The aim is to find the strain along [001] under uniaxial stress at which C (diamond) reaches a density of 3.469 g/cm³, to within 0.006 g/cm³. We use non-SCC DFTB calculations, run in DFTB+. We can only run the calculation at 0, +1.5, +3 and +4.5 %.

We start at +3 %, which gives 3.432 g/cm³. With the value too low at this point, the physics helps: stretching a crystal usually lowers its density. Following that, the next setting is +1.5 %, which gave 3.471 g/cm³. This is close enough to the target of 3.469 g/cm³, and the search ends after two runs. If we interpolate between the runs, the value of exactly 3.469 g/cm³ lies at about +1.58 %.